Target: a birefringence of 0.007 for La2O3 (P-3m1), within 0.001. Calculations with PBEsol in VASP search over biaxial strain in the (0001) plane. Runs can be made at 0, +0.75, +1.5 and +2.25 % and at no other settings.

The search starts at 0 % and gets -0.020. The first run used the extreme setting and gave a value that is too low, so only settings on one side remain. The next is +1.5 %, which gives -0.002. The last two runs, joined by a straight line, point to about +2.25 %. +2.25 % is the closest available and gives 0.007. That is close enough to 0.007, within tolerance, so no further run is made.